At which strain along [0001] under uniaxial stress does the transverse strain of ScAl2BiO6 (R3) reach 0.26 %, to within 0.02 %? We answer this with PBE calculations in Quantum ESPRESSO 7.5. Keep in mind that runs can be done only at -1.6, -0.8, +0.8 and +1.6 %.

Our first run is at +1.6 %. It yields -0.23 %.

The value so far is too low. Since a crystal that is stretched in one direction usually shrinks across it, the next run uses +0.8 %, which gives -0.12 %.

A straight line through the two latest results hits the target at about -1.96 %. The closest setting is -1.6 %, with a result of 0.25 %.

That is close enough to the target of 0.26 %, and the search stops.